Here the question is which of 15 crystals of space group P-4m2 reaches a band gap of 0.748 eV, within 0.100 eV. We answer it by calculating one candidate after another with WC in PySCF. Before these calculations, the crystal structures had been relaxed with PBE. The known mean atomic mass of the candidates is collected in the following table.

```
candidate    mean atomic mass (u)
GaAlAs2                     61.64
Cs2Cd2I3Cl3                 97.77
GeSiC2                      31.18
HfVO4                       48.90
HfSnO4                      60.20
SiGe2Pb                     95.14
In6Sb5P                    110.72
ZrHfO4                      55.62
Tl2Cd2I3Cl3                112.06
GaBP2                       35.62
In6Sb5As                   114.39
GaInAs2                     83.60
AlBP2                       24.93
SiGe2Sn                     73.01
GaAlN2                      31.18
```

The search draws on a trend among crystals of space group P-4m2: in earlier results, those with a higher mean atomic mass mostly show a smaller band gap.

For the first candidate, SiGe2Pb, the calculation gives 0.000 eV. The value lies below the target, and SiGe2Sn, with a lower mean atomic mass of 73.01 u, comes next. The calculation yields 0.000 eV. That is too low, so the next candidate has a lower mean atomic mass: ZrHfO4, at 55.62 u. It gives 4.194 eV. From the last two results, a linear estimate places the target at a mean atomic mass of about 69.91 u. We choose GaAlAs2, whose mean atomic mass of 61.64 u is nearest, and obtain 0.753 eV. The search therefore ends with this crystal, after four runs.